Question: which of these 17 crystals of space group P3m1 reaches a volume per atom of 23.73 Å³, within 0.90 Å³? We answer it with PBE in VASP, one candidate per run.

For every candidate, the mean atomic mass is known in advance. Here it is.

```
candidate  mean atomic mass (u)
CaGaSnSb                     88
BeCd4Te                      98
Ga4PN3                       44
Ga3Sb2P                      81
ErSc2Sb3                    104
Cr3As2                       61
Al6N                         25
AlRuN                        47
Si5Ge                        36
P                            31
Ga3Sb2As                     88
HfMoTe6                     130
AlGa2As3                     65
Nb2WSe5                      96
ZrNb2N3                      53
RbTlS                       107
Al2InAs3                     66
```

Earlier results for crystals of space group P3m1 show a pattern. Those with a higher mean atomic mass mostly have a larger volume per atom. This guides our choice. For P, the first candidate, the volume per atom is 17.10 Å³. This is too low. So we pick a crystal with a higher mean atomic mass: Cr3As2, with 61 u. It gives 14.33 Å³. With Cr3As2, we are further from the target than before. The rule of thumb is not exact, and the mean atomic mass is not the whole story. We continue. A higher mean atomic mass should bring the value up, so BeCd4Te is chosen, with 98 u. Its result is 24.35 Å³. This matches the target of 23.73 Å³. The search ends here.